The question is at which pressure the band gap of KHF2 (I4/mcm) reaches 7.5 eV, within 0.1 eV. I answered it with PBEsol calculations in VASP. For this one, runs can be done at 0, 4, 8 and 16 GPa and nowhere in between.

I started at 0 GPa, which gives 7.1 eV. The first run already used the setting at the end of the range, and the value came out too low. That leaves only the settings on one side to try, so the next run was 8 GPa. It gave 7.9 eV. A linear estimate from the last two runs says about 4.0 GPa. So the next run is at 4 GPa, the nearest available, giving 7.6 eV. That is within the tolerance, so the search stops here.